**Selecting from crystals that contain oxygen by their minimum direct gaps**

Among 13 crystals that contain oxygen, we look for one whose minimum direct gap comes to 6.21 eV, allowing 0.10 eV. The minimum direct gap is obtained with evGW0@PBEsol in VASP, candidate by candidate. Before these calculations, all structures were relaxed with HSE06. For every candidate the mean atomic mass is known in advance. The values are given below.

```
candidate             mean atomic mass (u)
LaInAu2O4 (C2/m)                     88.96
Ba2HfTiO6 (P4mm)                     59.70
Li8TiSnO8 (Amm2)                     19.45
Na2InH4ClO4 (P4/nmm)                 22.02
Li8GeSnO8 (Amm2)                     20.83
Y2CdSiO6 (R-3)                       41.43
Sr2HfTiO6 (I4/m)                     49.76
Na2InH4IO4 (P4/nmm)                  29.64
La2CdSiO6 (R-3)                      51.43
Ba2TaBiO6 (C2/m)                     76.06
Na2InH4BrO4 (P4/nmm)                 25.73
WO3 (P6/mmm)                         57.96
ScAgO2 (P6_3/mmc)                    46.21
```

Previous results for crystals that contain oxygen indicate that a higher mean atomic mass mostly comes with a smaller minimum direct gap. Candidates are chosen with this in mind.

The search starts with Li8GeSnO8. Its minimum direct gap is 6.10 eV. Below the target as it is, this result calls for a crystal with a lower mean atomic mass. The choice falls on Li8TiSnO8, with 19.45 u, which gives 6.14 eV. The crystal sought is therefore this one, found within the tolerance of the target after two runs.